# Finding the pressure that gives InP (zinc blende) the volume per atom we want

Here we're looking for the pressure that gives InP (zinc blende) a volume per atom of 24.745 Å³, within 0.090 Å³. The calculations are done with GFN1-xTB in tblite. The runs are limited to 0, 2, 4 and 6 GPa, with nothing in between.

We start at 0 GPa and get 26.662 Å³.

So far the result is too high. The physics helps here: pressure lowers the volume per atom. Following that, we pick 4 GPa, which comes out at 25.320 Å³.

A linear estimate based on the last two runs says about 5.7 GPa. The nearest setting we have is 6 GPa, giving 24.782 Å³.

This is close enough to 24.745 Å³, within the tolerance, so the search is done after three runs.